We ask at which share of Br replaced by I the volume per atom of CsCdBr3 (cubic perovskite) reaches 33.862 Å³, within 0.400 Å³, and answer with r2SCAN calculations in VASP 6.6.1. The answer has to come from a fixed set of settings, because runs are possible only at 0, 33.3, 66.7, 83.3 and 100 %.

The first run, at 83.3 %, gives 41.333 Å³.

The value lies above the target. A single run gives no direction, so we add a second run at 66.7 %, which gives 39.835 Å³.

If we draw a straight line through the last two results, it hits the target near 1 %. At 0 %, the nearest setting, we obtain 34.099 Å³.

We are now within the tolerance, so no further run is needed. The search takes three runs in total.